This section describes a search for the biaxial strain in the (0001) plane that brings the elastic constant C12 of GaN (wurtzite) to 146 GPa, within 2 GPa. All runs use PBEsol in Quantum ESPRESSO 7.5. The set of admissible settings is restricted to -2.25, -1.5, -0.75 and 0 %.

The search begins at 0 %, where the result is 130 GPa. At the extreme setting used first, the computed value is too low. The remaining settings lie on a single side, and −0.75 % is taken next. It gives 142 GPa.

Since the previous step moved toward the target without reaching it, the setting is advanced to −1.5 %, where the result is 153 GPa. No available setting reproduces 146 GPa within the tolerance. The neighbouring settings −1.5 % and −0.75 % bracket the target, and the better of them, −0.75 %, gives 142 GPa. A straight line through both results reaches the target at approximately −1.02 %.